Finding the biaxial strain in the (001) plane that gives TaNb2 (Fmmm) the wanted mean nearest-neighbour distance

We look for the biaxial strain in the (001) plane that gives TaNb2 (Fmmm) a mean nearest-neighbour distance of 2.852 Å, within 0.003 Å. Each run is a PBE calculation in Quantum ESPRESSO. You can run the calculation at -2.4, -1.6, -0.8 and 0 %, but at no other setting.

At 0 %, the first run gives 2.868 Å. So far the result is too high. We use a known fact here: stretching a crystal usually moves its atoms apart. This points to -0.8 %, which gives 2.851 Å. This is within the tolerance, so the search ends. If we interpolate between the runs, we get exactly 2.852 Å at about -0.753 %.